To find the biaxial strain in the (001) plane that brings the mean nearest-neighbour distance of Sr2CaF6 (Immm) to 2.424 Å (within 0.001 Å), a series of PBE+D3 calculations was run in SIESTA. Only the following settings can be checked: 0, +1.2, +2.4 and +3.6 %.

At 0 %, the starting point, the result is 2.419 Å. Current result: too low. It is known that stretching a crystal usually moves its atoms apart. That points to +2.4 %, which gives 2.429 Å. On a linear estimate the target lies at about +1.2 %. Running at the nearest available setting, +1.2 %, yields 2.424 Å. With 2.424 Å at +1.2 %, the target is reached in three runs.